## Finding the share of Ba replaced by Ca that gives Ba3SrNb2O9 (P-3m1) a chosen maximum zone-centre vibration frequency

We want the share of Ba replaced by Ca at which Ba3SrNb2O9 (P-3m1) has a maximum zone-centre vibration frequency of 842.37 cm⁻¹. A deviation of up to 2.00 cm⁻¹ is acceptable. The calculations use r2SCAN+D3(BJ) in the unnamed plane-wave code. Runs are available only at 0, 33.3, 66.7 and 100 %.

The starting point is 100 %. There the value is 893.61 cm⁻¹. The search starts at the edge of the range of settings. That first value is already too high. So every remaining candidate lies on one side. Next comes 66.7 %. The result is 882.82 cm⁻¹. The direction was correct. The step was too short. At 0 %, further along, the value is 838.19 cm⁻¹. The target lies between the results at 0 % and 66.7 %. So the next run is at 33.3 %, between the two. It gives 843.24 cm⁻¹. The result is close enough to 842.37 cm⁻¹. The search is complete after four runs. An interpolation between runs places exactly 842.37 cm⁻¹ at about 27.6 %.

All runs so far are collected below in the order in which they were carried out.

| share replaced (%) | max. vibration at Γ (cm⁻¹) |
|---|---|
| 100 | 893.61 |
| 66.7 | 882.82 |
| 0 | 838.19 |
| 33.3 | 843.24 |